# Debye temperature across crystals that contain magnesium: looking for a match

Question for this entry: which of the 15 crystals that contain magnesium reaches a Debye temperature of 334.09 K (within 10.00 K)? Each candidate gets its own MACE-MPA-0 calculation in MACE.

Earlier calculations give the following volumes per atom for the candidates:

| candidate | volume per atom (Å³) |
|---|---|
| Mg5SeS4 (Cm) | 24.05 |
| MgZn4CuO6 (P3m1) | 12.27 |
| MgZnCd2S4 (Amm2) | 25.21 |
| MgZnGeO4 (I2_12_12_1) | 12.63 |
| MgSc2Al2CdO8 (Pm) | 11.61 |
| Mg2MnS3 (I-4m2) | 22.77 |
| MgZnCd2S3O (Pm) | 22.00 |
| Mg3Cu4O7 (R3m) | 11.94 |
| MgAl7 (P-6m2) | 17.18 |
| MgO (wurtzite) | 12.11 |
| MgSnSeC (R3m) | 22.02 |
| Mg4Te2SeS (R3m) | 29.65 |
| LiMg2InS4 (I-42m) | 23.23 |
| MgCdSi2As2P2 (C2) | 22.84 |
| MgZnCd2Te2Se2 (P1) | 30.78 |

Earlier results for crystals that contain magnesium show that those with a larger volume per atom mostly have a lower Debye temperature. I use this to choose the next candidate.

Candidate 1 is Mg3Cu4O7. Result: 346.97 K. That is too high, so next is a crystal with a larger volume per atom: MgZnGeO4, at 12.63 Å³. It gives 425.78 K. The result for MgZnGeO4 moved away from the target, against the rule of thumb, so the volume per atom is not all that counts. To bring the value down I chose MgAl7, whose volume per atom of 17.18 Å³ is larger. Its result is 332.48 K. Good enough: this crystal meets the target, and it took three runs.